Target: volume per atom of ZrTiSi2 (P2_1/m) equal to 15.3 Å³, within 0.1 Å³. The biaxial strain in the (100) plane needed is found from PBEsol calculations in GPAW 26.7.0. The available settings are limited to -4.5, -3, -1.5 and 0 %.

The search begins at 0 %, which gives 16.0 Å³. Because stretching a crystal usually gives it more volume, and the value obtained so far is too high, the search was moved to −1.5 %. This run gave 15.6 Å³. A straight line through the last two runs reaches the target at about −2.6 %. The nearest available setting, −3 %, gives 15.3 Å³. The target of 15.3 Å³ is met at −3 % (15.3 Å³). Total: three runs.